Problem: at which biaxial strain in the (11-20) plane does the volume per atom of BaTiO3 (R3m) reach 12.553 Å³, within 0.030 Å³? Calculations with PBEsol in the unnamed code answer this. The calculations are restricted to the settings -1.6, -0.8, 0, +0.8 and +1.6 %.

The first run, at 0 %, gives 12.693 Å³. The value so far is too high. Since stretching a crystal usually gives it more volume, the next run uses −1.6 %. It gives 12.389 Å³.

Fitting a straight line to the last two runs gives roughly −0.74 %. The closest setting is −0.8 %, where the value is 12.539 Å³. The result lies within the tolerance, and the search stops here, after three runs.